I want to find, among 9 crystals that contain phosphorus, one with a band gap of 1.737 eV, within 0.070 eV. I compute the candidates one after another with PBE+D3 in PySCF. All structures used here had first been relaxed with PBE. Known beforehand is the mean atomic mass of each candidate, as listed here:

| candidate | structure | mean atomic mass (u) |
|---|---|---|
| Al2AsP | P3m1 | 39.96 |
| Al12SbAs9P2 | Pm | 49.24 |
| K2Pb2SbP | P3m1 | 107.55 |
| K2CdPbSbP | Pc | 91.76 |
| GaAlP2 | Pmn2_1 | 39.66 |
| In2AsP | P3m1 | 83.88 |
| Ga2AsP | P3m1 | 61.34 |
| Ga2SbP | Pmn2_1 | 73.05 |
| BaLiP | P-6m2 | 58.41 |

Guide for the search: among crystals that contain phosphorus, earlier results show that a higher mean atomic mass mostly comes with a smaller band gap. Run 1: Ga2AsP, with a band gap of 0.657 eV. Since the result falls short of the target, I choose GaAlP2, with a lower mean atomic mass of 39.66 u. It yields 1.675 eV. With this crystal the target is met, and I end the search after two runs.